I ask which of 12 crystals that contain selenium has a band gap of 0.491 eV, within 0.100 eV, and calculate the band gap for one candidate at a time with HSE06 in VASP. The structures used here had been relaxed beforehand with r2SCAN, not with the method of the calculations themselves. The mean atomic mass of each candidate is already known and is listed below.

| candidate | mean atomic mass (u) |
|---|---|
| K5LiSe3 (P-62m) | 48.82 |
| GaCuSiSe4 (Ama2) | 68.18 |
| TiFeCu2Se4 (I-42m) | 68.34 |
| Ga2TeSeS (Cc) | 75.62 |
| Pb4Te2SeS (P4/mmm) | 149.38 |
| Li2ZnGeSe2S2 (Fmm2) | 46.74 |
| ZnCu2GeSe4 (Aem2) | 72.62 |
| HfSe (WC type) | 128.73 |
| LaCrSe3 (R-3c) | 85.56 |
| LuTlSe2 (R-3m) | 134.32 |
| ZnCd5Te4Se2 (P3m1) | 107.98 |
| ZnPb3Se4 (Pm-3m) | 125.36 |

Earlier results for crystals that contain selenium show that those with a higher mean atomic mass mostly have a smaller band gap, and I use this to guide the choice. I start with Ga2TeSeS and obtain 2.774 eV. Too high. I therefore pick LuTlSe2, whose mean atomic mass is higher at 134.32 u, and obtain 1.546 eV. That is too high, so I turn to a crystal with a higher mean atomic mass: Pb4Te2SeS, whose mean atomic mass is 149.38 u. It gives 0.512 eV. The search is complete after three runs, since this is the crystal sought.